The question here is the pressure at which ZrHfO4 (Cmmm) attains a volume per atom of 12.603 Å³, within 0.030 Å³, and it is answered by calculations with PBEsol in Quantum ESPRESSO 7.5. Runs could be performed at 0, 4, 8 and 12 GPa and at no other settings.

The search begins at 12 GPa, which gives 11.971 Å³. The value so far was too low. Since pressure lowers the volume per atom, the next run moved to 8 GPa, which gave 12.160 Å³.

On a straight line through the two latest results, the target falls at about -1.4 GPa, and the run at 0 GPa, the nearest available setting, gives 12.590 Å³. The target is reached at 0 GPa, which gives 12.590 Å³.

In the table that follows, the runs discussed above are given in chronological order.

```
pressure (GPa),volume per atom (Å³)
12,11.971
8,12.160
0,12.590
```